At which biaxial strain in the (11-20) plane does the density of TaCr2 (P6_3/mmc) come to 11.64 g/cm³, within 0.01 g/cm³? This is answered with PET-OMAD-S in UPET 0.3.1. The calculations cover only the settings -1.2, 0, +1.2 and +2.4 %.

Starting at 0 %, the value is 11.73 g/cm³. The result so far is too high. Since stretching a crystal usually lowers its density, the next setting is +2.4 %. It gives 11.53 g/cm³. A linear estimate from the last two runs puts the target near +1.1 %. The closest available setting is +1.2 %, which gives 11.64 g/cm³. This meets the target of 11.64 g/cm³ within the tolerance. The search is complete.